I am searching 10 crystals that contain aluminium for a formation energy of -2.90 eV/atom, within 0.10 eV/atom, calculating one candidate at a time with MACE-MPA-0 in MACE 0.3.16.

Earlier calculations give the following volumes per atom for the candidates:

```
candidate   structure  volume per atom (Å³)
LiAlO2       I4_1/amd                 8.088
AlCuAs2P2          C2                19.449
BaAl4          I4/mmm                23.715
Al2SbAs            Cm                26.307
Al3SbAs2         P3m1                25.240
AlWS4            Cmmm                19.206
KScTaAlO6        P4mm                11.883
Ta2AlC       P6_3/mmc                14.379
LaSc6AlN8        Pmm2                12.099
TiNbAl3Co3       R-3m                13.612
```

From what I have seen before for crystals that contain aluminium, the volume per atom and the formation energy tend to rise together. I pick candidates on that basis.

For TiNbAl3Co3, the first candidate, the result is -0.24 eV/atom.

Too high. I moved to LiAlO2, whose volume per atom is smaller (8.088 Å³), and got -2.81 eV/atom.

Close enough to -2.90 eV/atom. This is the one.